Here the search runs over crystals, not settings: 9 crystals that contain hafnium, each calculated in turn with HSE06 in VASP, until one has a band gap of 1.333 eV within 0.200 eV. Before these calculations, the structures had been relaxed with a different method, r2SCAN.

Each candidate's mean atomic mass is already available:

```
candidate	structure	mean atomic mass (u)
Sr2ZrHfP4	Imma	71.1
ZrHf2TiO2	C2/m	88.0
HfTiTaRuO8	P-1	53.0
Sr2HfSnO6	Fm-3m	56.8
HfSe2	P2_1/c	112.1
ZrHf2TiO8	C2/m	52.0
Hf3Pd5	P4/mmm	133.4
HfTi2SiO8	Pm	35.9
HfWO5	C2	63.2
```

We can use a trend from earlier results: in crystals that contain hafnium, a higher mean atomic mass usually comes with a smaller band gap. First comes Hf3Pd5: 0.000 eV. This lies below the target. A crystal with a lower mean atomic mass comes next, namely HfSe2 (112.1 u), and the result is 1.233 eV. That matches 1.333 eV closely enough, and we have found our crystal.